Minimum direct gap across crystals that contain chlorine: finding a match to the target

Among 10 crystals that contain chlorine, I looked for one with a minimum direct gap of 4.19 eV (within 0.10 eV), calculating the candidates one after another with PBEsol+D3 in GPAW. The geometries used here come from an earlier relaxation with r2SCAN. For all candidates the mean atomic mass is known in advance, as shown in the following table.

| candidate | mean atomic mass (u) |
|---|---|
| Rb2LaAgCl6 (Fm-3m) | 63.0 |
| Cd2Ge2N3Cl3 (R3) | 51.8 |
| RbZn2BCl2O3 (R32) | 38.4 |
| BaCSNCl (P2_1/m) | 46.2 |
| K2SnCl6 (Fm-3m) | 45.5 |
| Cs2TeCl6 (Fm-3m) | 67.3 |
| Cs2NaSbCl6 (Fm-3m) | 62.3 |
| Hg2Ge2N3Cl3 (R3) | 69.5 |
| Cs2AgSbCl6 (Fm-3m) | 70.8 |
| CsAuCl3 (I4/mmm) | 87.2 |

The choice of candidates is guided by earlier results for crystals that contain chlorine, in which a higher mean atomic mass has mostly gone together with a smaller minimum direct gap.

First up is Rb2LaAgCl6, with a result of 3.59 eV. The value falls short, so the next choice is Cd2Ge2N3Cl3, whose mean atomic mass of 51.8 u is lower. Its result is 1.02 eV. This is a step away from the target for Cd2Ge2N3Cl3, which the rule of thumb did not predict, so the mean atomic mass is not the whole story. The search continues with the remaining candidates. As the result lies below the target, the search continues with RbZn2BCl2O3, where the mean atomic mass is lower at 38.4 u, and obtains 4.19 eV. This is the one we were after, which ends the search after three runs.